# A search of crystals that contain nitrogen for a prescribed density

The target is a density of 3.791 g/cm³, with a tolerance of 0.200 g/cm³, and the candidates are 13 crystals that contain nitrogen. Their density is calculated individually with SevenNet-l3i5+D3(BJ) in SevenNet 0.13.0. The table below gives the known mean atomic mass of every candidate.

\begin{tabular}{lrr}
\hline
candidate & structure & mean atomic mass (u) \\
\hline
Al6GaN7 & R3m & 23.5 \\
MgGeN2 & P3m1 & 31.2 \\
Sc4AlN5 & R-3m & 27.7 \\
LiNO3 & R-3c & 13.8 \\
ScAl2GaN4 & P4mm & 28.1 \\
YSc2In3N6 & C2/m & 50.6 \\
GaNO4 & I-4 & 24.6 \\
ZnGeN2 & R3m & 41.5 \\
ScAl2GaN4 & P-42m & 28.1 \\
LiZnN & P2\_1/c & 28.8 \\
SnH22C16Br6N2F2 & P-1 & 17.9 \\
Al5InN6 & R3 & 27.8 \\
Ge5SnN8 & R-3m & 42.4 \\
\hline
\end{tabular}

Within crystals that contain nitrogen, those with a higher mean atomic mass have in earlier results mostly shown a higher density. The next candidate is chosen with this in mind.

The first candidate is Sc4AlN5, whose density comes out as 4.334 g/cm³. Too high a result calls for a lower mean atomic mass. The candidate Al6GaN7, at 23.5 u, gives 3.695 g/cm³. This crystal is therefore the one sought, and the search ends.